## Selecting among crystals of three elements by linear thermal expansion coefficient at 300 K

One candidate at a time, PBEsol calculations in Quantum ESPRESSO give the linear thermal expansion coefficient at 300 K of 12 crystals of three elements, until one reaches 4.8 ×10⁻⁶/K within 0.6 ×10⁻⁶/K. The table below collects the Debye temperature of all candidates, as obtained in earlier calculations.

| candidate | elastic Debye temperature (K) |
|---|---|
| KNa3Br4 (Pm-3m) | 200.3 |
| LiNbO3 (P6_3) | 656.4 |
| LiAg2Si (Heusler) | 319.1 |
| HfTi2N3 (I4/mmm) | 701.4 |
| LaSc3As4 (Pm-3m) | 356.6 |
| LaAlSi (I4_1md) | 409.5 |
| TiRu4Si3 (Im-3m) | 573.3 |
| LaOF (R-3m) | 392.5 |
| Ca3MgS4 (Pm-3m) | 480.5 |
| Hf2CN (P4/mmm) | 566.6 |
| BaSnO3 (cubic perovskite) | 503.1 |
| TiTaC2 (R-3m) | 708.7 |

In crystals of three elements, the linear thermal expansion coefficient at 300 K is mostly smaller when the Debye temperature is higher, as earlier results show. The search uses this trend to pick candidates.

The first candidate is BaSnO3, with a linear thermal expansion coefficient at 300 K of 9.9 ×10⁻⁶/K. Too high. The next candidate, TiRu4Si3, has a higher Debye temperature of 573.3 K and gives 7.9 ×10⁻⁶/K. The linear estimate from the last two results is a Debye temperature of about 682.1 K. The closest remaining candidate is HfTi2N3, with 701.4 K. It gives 6.3 ×10⁻⁶/K. The result lies above the target. Next is TiTaC2, whose Debye temperature of 708.7 K is higher, and the calculation gives 5.2 ×10⁻⁶/K. The result is close enough to the target, and the search stops at this crystal.